For K3CO3F (R-3c), the mean nearest-neighbour distance depends on the biaxial strain in the (10-10) plane. We look for the setting that gives 1.9614 Å, within 0.0010 Å, using PBE in Quantum ESPRESSO. Runs can only be made at -2, -1, 0, +1 and +2 %.

A first calculation at 0 % gives 1.9725 Å. Here the result is too high. Since stretching a crystal usually moves its atoms apart, we can tell where to look rather than guess. The next run uses −2 %, and it yields 1.9576 Å. The target is now enclosed by the runs at −2 % and 0 %. We pick −1 % in between and obtain 1.9648 Å. The search ends without a match. The results for −2 % and −1 % bracket 1.9614 Å, yet neither falls within the tolerance. We keep −1 % as the closest, at 1.9648 Å. A linear estimate places the target near −1.5 %.